InCuSe2 (I-42d): finding the biaxial strain in the (001) plane that gives a chosen mean nearest-neighbour distance

The task is to find the biaxial strain in the (001) plane that gives InCuSe2 (I-42d) a mean nearest-neighbour distance of 2.451 Å, to within 0.001 Å. The mean nearest-neighbour distance is calculated with PBEsol in VASP 6.6.1. The settings open to calculation are -1, -0.5, 0, +0.5 and +1 %.

Starting at -1 %, we obtain 2.447 Å. At this stage the value is too low. Because stretching a crystal usually moves its atoms apart, the search moves to 0 %. The result is 2.452 Å. With 2.452 Å, the run at 0 % satisfies the target of 2.451 Å. Interpolation puts the setting for exactly 2.451 Å at about -0.200 %.